### A wanted phonon-limited hole mobility at 300 K sought among crystals that contain cadmium

Among 10 crystals that contain cadmium, one with a phonon-limited hole mobility at 300 K of 54.6 cm²/(V s), within 3.0 cm²/(V s), is sought. The phonon-limited hole mobility at 300 K is calculated for one candidate after another with PBEsol in Quantum ESPRESSO. The mobility also draws on other calculations: HSE06 bands from VASP, and GGA electron–phonon couplings from Quantum ESPRESSO. The candidates are listed below together with their effective hole mass, taken from earlier calculations.

| candidate | structure | hole mass (mₑ) |
|---|---|---|
| MgCdS2 | P3m1 | 0.504 |
| CdZnS2 | R3m | 0.330 |
| ZnCdSe2 | P-4m2 | 0.164 |
| Cd2TeS | P-4m2 | 0.143 |
| ZnCdSeS | R3m | 0.236 |
| CdSe | wurtzite | 0.158 |
| BeCdSeS | R3m | 0.379 |
| CdTe | zinc blende | 0.133 |
| Cd2SeS | P-4m2 | 0.198 |
| CdZnS2 | P-4m2 | 0.310 |

The choice is guided by earlier results for crystals that contain cadmium, in which those with a larger effective hole mass mostly have a lower phonon-limited hole mobility at 300 K.

As the first candidate, ZnCdSe2 is calculated, and its phonon-limited hole mobility at 300 K comes out as 69.6 cm²/(V s). This is too high, so a crystal with a larger effective hole mass is taken next: ZnCdSeS, with 0.236 mₑ. It gives 56.1 cm²/(V s). With this result, the search is concluded. This crystal meets the target.